**Finding the pressure that gives I (I4/mmm) a chosen Fermi velocity**

We want to know at which pressure the Fermi velocity of I (I4/mmm) reaches 13.29 ×10⁵ m/s, within 0.04 ×10⁵ m/s. We answer this with G0W0@PBEsol calculations in VASP 6.6.1. All calculations start from structures previously relaxed with r2SCAN+D3(BJ). Runs are available at 0, 2, 4 and 6 GPa and at no other settings.

The first run, at 4 GPa, gives 13.86 ×10⁵ m/s. The value lies above the target. One point does not show the direction of change, so we try 2 GPa next and get 13.59 ×10⁵ m/s. Fitting a straight line through the last two runs, we expect the target near −0.2 GPa. The closest setting available is 0 GPa, and there the result is 13.31 ×10⁵ m/s. With this result inside the tolerance, we stop after three runs.